Candidates: 11 crystals that contain boron. Wanted: a band gap of 1.3 eV, tolerance 0.2 eV. The band gap is computed candidate by candidate with r2SCAN in GPAW 26.7.0. Structures come from an earlier relaxation with PBE.

The mean atomic mass is already known for every candidate:

```
candidate,mean atomic mass (u)
GaBP2 (I2_12_12_1),35.6
K2ZrB2O6 (R-3m),26.1
CuBS2 (R3m),34.6
FeWB (Fmmm),83.5
AlBAs2 (P3m1),46.9
InB3N4 (P-43m),25.4
BP (R-3m),20.9
InBAsP (P3m1),57.9
GaBAs2 (P3m1),57.6
AlGaBAs3 (C222_1),55.4
ScBN2 (P3m1),20.9
```

Among crystals that contain boron, a higher mean atomic mass mostly goes with a smaller band gap. This is known from earlier results. The search uses it to pick candidates.

K2ZrB2O6 is calculated first. It gives 4.1 eV. Too high. So the next pick has a higher mean atomic mass. InBAsP, with 57.9 u, gives 0.0 eV. A straight line through the last two results puts the target at a mean atomic mass of about 47.8 u. AlBAs2 comes nearest among those left, at 46.9 u. It gives 0.5 eV. Too low. So the next pick has a lower mean atomic mass. GaBP2, with 35.6 u, gives 1.2 eV. This crystal fits. The search is complete after four runs.